**Dependence of the Fermi velocity of TiPd (Pmma) on the strain along [100] under uniaxial stress**

The aim is to find the strain along [100] under uniaxial stress at which the Fermi velocity of TiPd (Pmma) reaches 2.782 ×10⁵ m/s, within 0.008 ×10⁵ m/s. Calculations with vdW-DF-cx in SIESTA are used to answer this. Before these calculations, the structures had been relaxed with r2SCAN. Calculations are available only at the settings -3.6, -2.4, -1.2 and 0 %.

The search begins at 0 %, where the result is 2.937 ×10⁵ m/s. First run: extreme setting, value too high. Only the settings on one side remain, so −1.2 % comes next. Result: 2.897 ×10⁵ m/s. A linear estimate from the last two results places the target near −4.6 %. The closest setting that can be used is −3.6 %, and it yields 2.783 ×10⁵ m/s. Since this value is within the tolerance of the target value, no further runs are needed.

The complete sequence of runs is shown in the table that follows, from first to last.

```
strain (%)  mean Fermi velocity (×10⁵ m/s)
0                                    2.937
−1.2                                 2.897
−3.6                                 2.783
```